Here the pressure is varied until the minimum direct gap of Al2O3 (R-3c) lies within 0.020 eV of 8.907 eV. Every run uses G0W0@PBE and the program VASP 6.6.1. All geometries were taken from earlier relaxations with PBEsol. It should be borne in mind that the computations are limited to 0, 2, 4 and 6 GPa.

The first run, at 0 GPa, gives 8.681 eV. With the first run made at a limit of the range and its value too low, settings on only one side are left for consideration. 2 GPa is selected next. The result is 8.796 eV.

A linear estimate from the last two runs puts the target at roughly 3.9 GPa. The nearest setting we can use is 4 GPa, and there the result is 8.909 eV. This is within the tolerance, so the search stops here.